## In-plane stress of Si2SnO6 (C2) as a function of biaxial strain in the (010) plane

We seek the biaxial strain in the (010) plane that brings the in-plane stress of Si2SnO6 (C2) to -1.183 GPa, within 0.200 GPa, using PBE calculations in VASP 6.6.1. The admissible settings are -2.4, -1.2, +1.2 and +2.4 %, and no others.

First run, at +1.2 %: 0.999 GPa.

The value is too high. Given that more stretching needs more tensile stress, the appropriate next setting is -1.2 %. The run with -1.2 % gives -1.086 GPa.

That meets the target of -1.183 GPa within the tolerance, so no further run is needed.